Going through crystals of space group Pmm2 for one with the wanted band gap

This search goes through 10 crystals of space group Pmm2 looking for a band gap of 3.09 eV (tolerance 0.04 eV). Each candidate is calculated on its own, using PBE0 in PySCF 2.15.1. The structures used here were relaxed with PBEsol first. The mean atomic mass of each candidate is already known:

| candidate | mean atomic mass (u) |
|---|---|
| Cd4TeSe3 | 102 |
| SrCaAsI | 82 |
| Si3PbC4 | 42 |
| Si3GeC4 | 26 |
| Al4Sb3P | 63 |
| Si3SnC4 | 31 |
| AlInAsP | 62 |
| AlIn3Sb4 | 107 |
| Zn4TeSe3 | 78 |
| Al2In2Bi3P | 118 |

Among crystals of space group Pmm2, a higher mean atomic mass mostly goes with a smaller band gap in earlier results. We use that to guide the choice. SrCaAsI goes first and gives 2.04 eV. Too low, so we chose Si3PbC4, with a lower mean atomic mass of 42 u. It gives 2.19 eV. Below target. Next is Si3GeC4, with a lower mean atomic mass (26 u). Result: 3.09 eV. This is the crystal we were looking for, found after three runs.